Among 12 crystals of space group P6/mmm, find one with an elastic constant C33 of 281.59 GPa to within 9.00 GPa. Each candidate needs its own MACE-MPA-0 calculation in MACE 0.3.16. The table shows the formation energy for every candidate, taken from earlier calculations.

```
candidate,formation energy (eV/atom)
CaZn10Cd,-0.0650
Al2Mo,-0.1373
MgB2,-0.1447
FeNiSn2,-0.0988
MnIrGe2,-0.0734
In2Ni3Au,-0.0472
LuAl5,-0.1123
MnCoGe2,-0.1977
GaIr3Ge2,-0.2000
MnCoSn2,-0.0847
EuYAl6Ru4,-0.5179
Zn3Tl2TeN2,0.1204
```

Earlier work on crystals of space group P6/mmm helps here. In those crystals, the elastic constant C33 mostly falls as the formation energy rises. So we pick candidates accordingly.

Our first choice is FeNiSn2. The calculation gives 196.00 GPa. That is too low. So we pick a crystal with a lower formation energy: MnCoGe2, whose formation energy is -0.1977 eV/atom. It gives 279.26 GPa. This crystal meets the target of 281.59 GPa. The search is complete.